We sought the strain along [100] under uniaxial stress at which Ta8CN7 (Pm) had a uniaxial stress of 4.04 GPa, within 0.80 GPa, and answered the question with r2SCAN in VASP. Only the settings -3, -1.5, +1.5 and +3 % were open to calculation.

The search began at -3 %, where the value came out at -7.96 GPa.

So far the result had been too low. It is known that more stretching needs more tensile stress. The search therefore moved to -1.5 %, and this gave -4.10 GPa.

The last two runs, joined by a straight line, pointed to about +1.7 %. The next run was therefore made at +1.5 %, the nearest setting available, and gave 4.06 GPa.

This was within the tolerance: +1.5 % gave 4.06 GPa, and the target of 4.04 GPa was reached after three runs.